Calculations with r2SCAN in VASP, one candidate at a time, are used to find which of 15 crystals that contain molybdenum has a formation energy of -0.730 eV/atom, within 0.060 eV/atom.

Before the search, we gather the mean nearest-neighbour distance of each candidate from earlier calculations into a table.

| candidate | structure | mean nearest-neighbour distance (Å) |
|---|---|---|
| Al2FeCo4Mo | R-3m | 2.4611 |
| Hf3Ti2MoN6 | C2/m | 2.1612 |
| TiAl3Co3Mo | R-3m | 2.6132 |
| ZrTi2MoC4 | P2/m | 2.1868 |
| NbMo3C2N2 | P3m1 | 2.1712 |
| TiNb2Mo5 | Cm | 2.7232 |
| NbMo | Cmme | 2.7283 |
| TiMoC2 | R-3m | 2.1642 |
| Ti2AlMoC2 | P6_3mc | 2.2173 |
| NbMoAs4 | Cm | 2.5881 |
| ZrTaMoSi6 | P2 | 2.5607 |
| Sr2ZnMoO6 | I4/m | 2.0681 |
| Mo6As5P | P-62m | 2.5091 |
| NbPt2Mo5 | P-4m2 | 2.5757 |
| IrMoO5 | Amm2 | 1.8848 |

We can be guided by a trend seen before in crystals that contain molybdenum: those with a larger mean nearest-neighbour distance mostly have a higher formation energy.

1. Starting with TiAl3Co3Mo, we find a formation energy of -0.215 eV/atom.
2. We are above the target, so we move to Al2FeCo4Mo, with a smaller mean nearest-neighbour distance of 2.4611 Å. Its result is -0.332 eV/atom.
3. From a straight line through the last two results we estimate a mean nearest-neighbour distance of 1.9437 Å. The nearest candidate left is IrMoO5, with 1.8848 Å, giving -1.410 eV/atom.
4. A straight line through the last two results puts the target at a mean nearest-neighbour distance of about 2.2483 Å. Of the remaining crystals, Ti2AlMoC2 comes nearest (2.2173 Å), and it gives -0.752 eV/atom.

The result fits the target of -0.730 eV/atom, so this is the crystal we wanted. In all, the search took four runs.